## Finding the biaxial strain in the (0001) plane that gives SrCu5 (P6/mmm) a chosen mean nearest-neighbour distance

At what biaxial strain in the (0001) plane does the mean nearest-neighbour distance of SrCu5 (P6/mmm) reach 2.5949 Å, to within 0.0006 Å? We answer this with calculations using r2SCAN in VASP 6.6.1. The choice is restricted to 0, +1.5, +3 and +4.5 %, since these are the only settings at which a run can be made.

At 0 %, the starting point, the result is 2.5840 Å. So far the value is too low. Physics gives a clear hint here: stretching a crystal usually moves its atoms apart. Following that hint, we move to +3 % and obtain 2.5893 Å. The result has moved towards the target without reaching it, so we go further, to +4.5 %, and find 2.5951 Å. The search is finished, since this value is close enough to 2.5949 Å. It took three runs. For exactly 2.5949 Å, interpolation between the runs suggests a setting of about +4.45 %.